The aim here is an ionisation energy of 5.65 eV for LiPN2 (I-42d), to within 0.02 eV, by adjusting the thickness of a film with (110) faces. Each trial is a calculation with PBE+D3(BJ) in SIESTA. The atomic positions and cell shapes come from an earlier relaxation with PBE, a different method from the one used for the values themselves. Only the following settings can be computed: 4.8, 6.4, 8.1 and 9.7 Å.

The search opens at 9.7 Å, with a result of 6.06 eV.
The first run already used a setting at one end of the available range, and its result came out too high. That leaves only settings on one side to try, so the next run uses 8.1 Å. It gives 6.05 eV.
Still short of the target, we push on to 6.4 Å. The run there yields 5.93 eV.
The result has moved toward the target but has not reached it, so we continue to 4.8 Å and get 5.64 eV.
The value now falls within the accepted range around the target, so the search is complete after four runs.